Calculations with PBEsol in VASP 6.6.1 are used to find the biaxial strain in the (100) plane that gives WMo (Cmme) a Fermi velocity of 7.051 ×10⁵ m/s, with a tolerance of 0.020 ×10⁵ m/s. Runs are available at 0, +1, +2 and +3 % and at no intermediate or further settings.

The first calculation is done at 0 % and gives 7.380 ×10⁵ m/s. The first run used a setting at one end of the available range, and the result was too high. Only settings on one side are therefore left, and +1 % was run next. It gave 7.313 ×10⁵ m/s. The change was in the right direction but too small. Going further, to +3 %, gives 7.039 ×10⁵ m/s. The result is within the tolerance, which ends the search. In total, three runs were needed. By interpolation between the runs, the value 7.051 ×10⁵ m/s corresponds to about +2.91 %.

The following table gives every run described above, in the order performed.

| strain (%) | mean Fermi velocity (×10⁵ m/s) |
|---|---|
| 0 | 7.380 |
| 1 | 7.313 |
| 3 | 7.039 |